Our task is to find, among 13 crystals that contain sulfur, a crystal whose minimum direct gap is 3.347 eV, within 0.080 eV. We use HSE06@PBE in GPAW and calculate one candidate after another. The crystal structures themselves come from an earlier relaxation with r2SCAN+D3(BJ), a separate method. The table below lists the mean atomic mass of each candidate, which we already know.

```
candidate	mean atomic mass (u)
In3Se2S (Cm)	89.08
SiSeS (P3m1)	46.37
BPS4 (I222)	28.34
Ga2SeS (C2/m)	62.62
W2SeS3 (P2/m)	90.47
HfPtS4 (C2/m)	83.64
GaTlS2 (P3m1)	84.56
WS3 (P4/ncc)	70.00
Ge3Se2S4 (P-1)	56.01
Al2SeS (P-3m1)	41.25
HfSn2S6 (C2/m)	67.59
GaIn3Se3S (Pm)	85.39
Sn2Se3S (P3m1)	84.40
```

We can use a trend seen in earlier results for crystals that contain sulfur. Those with a higher mean atomic mass mostly have a smaller minimum direct gap, which tells us where to look. Our first candidate, Al2SeS, gives 3.139 eV. We are below the target, which points to a lower mean atomic mass. The next candidate is BPS4, with a mean atomic mass of 28.34 u, and it gives 3.318 eV. That is the crystal we wanted. The search ends here.